# Picking out one of the palladium-doped crystals by its change in volume per atom

Among 9 palladium-doped crystals, I'm looking for one whose change in volume per atom comes to 0.69 %, within 0.05 %. Method: PBE in Quantum ESPRESSO, one candidate per run.

We already have the distance to the site's neighbours for all candidates from earlier calculations:

\begin{tabular}{lrrr}
\hline
candidate & crystal structure & defect & mean distance to neighbours (Å) \\
\hline
Ni7Pt & Fm-3m & Pd-doped, cell of 32 atoms & 2.5991 \\
Ti3Ir & Pm-3n & Pd-doped, cell of 32 atoms & 2.8374 \\
AlNiCuRu & F-43m & Pd-doped, cell of 32 atoms & 2.6359 \\
PtRu2 & Immm & Pd-doped, cell of 27 atoms & 2.7616 \\
Al2NiAgRu & I4mm & Pd-doped, cell of 25 atoms & 2.7259 \\
Pt & hcp & Pd-doped, cell of 36 atoms & 2.8089 \\
FeRu2Si & Heusler & Pd-doped, cell of 32 atoms & 2.6061 \\
Ni & fcc & Pd-doped, cell of 27 atoms & 2.5413 \\
RbKPt4Se6 & R3m & Pd-doped, cell of 24 atoms & 2.5558 \\
\hline
\end{tabular}

Earlier results for palladium-doped crystals show that those with a larger distance to the site's neighbours mostly have a smaller change in volume per atom. That guides which candidate to try. Pd-doped Ti3Ir goes first and comes out at 0.37 %. The result is below the target, so the next candidate should have a smaller distance to the site's neighbours. Pd-doped PtRu2 has 2.7616 Å and comes out at 0.32 %. With Pd-doped PtRu2, the result moved off target despite its distance to the site's neighbours. The search goes on. Being below the target, the result points to a crystal with a smaller distance to the site's neighbours. For Pd-doped Al2NiAgRu, with 2.7259 Å, the calculation gives 0.72 %. That is the one. Finished after three runs.